**Finding the pressure that gives MoSeS (R3m) a target band gap**

Using PBE+D3(BJ) in GPAW 26.7.0, the pressure was adjusted from run to run to bring the band gap of MoSeS (R3m) to 0.61 eV, within 0.01 eV. The available settings are limited to 0, 1, 2, 3 and 4 GPa.

A first calculation at 0 GPa returns 0.65 eV. The first run used a setting at one end of the available range, and its value was too high. Only settings on one side therefore remain, and the next is 1 GPa, which gives 0.58 eV. Neither 0 GPa nor 1 GPa gives a result within the tolerance, although 0.61 eV lies between them. Of the two, 1 GPa is nearer, with 0.58 eV. A linear estimate between the two results puts the target at about 0.6 GPa.